## Finding the pressure that gives AlInO3 (R3c) the wanted lattice parameter a

The question here is at which pressure the lattice parameter a of AlInO3 (R3c) reaches 5.1278 Å, within 0.0040 Å. We answer it with MACE-MPA-0 calculations in MACE 0.3.16. The available settings are 0, 5, 10 and 15 GPa, and no others can be run.

We start at 0 GPa and get 5.1927 Å. Given that pressure usually shortens the lattice parameters, and with the last value too high, the search moves on to 5 GPa. That run gives 5.1577 Å. A straight line through the last two runs reaches the target at about 9.3 GPa. The nearest available setting is 10 GPa, which gives 5.1282 Å. This is close enough to the target of 5.1278 Å, which ends the search after three runs.